The task was to determine the biaxial strain in the (001) plane that brings the band gap of Bi4PClO4 (C2/m) to 0.286 eV within 0.006 eV. I used PBE in SIESTA 5.4.2 for this. Only the settings -3, -2, -1 and 0 % can be run, and no values in between.

The starting point was 0 %, where the result was 0.300 eV.

With the extreme setting of the first run giving too high a result, every remaining candidate lay on a single side of it. Of these, -1 % was tried next, and the calculation returned 0.269 eV.

I was not able to find a setting that reaches the target. The results for -1 % and 0 %, which are adjacent among the available settings, bracket 0.286 eV without either being within the tolerance. The closest result is that of 0 %, 0.300 eV. On a straight line between the two, the target would be reached at about -0.5 %.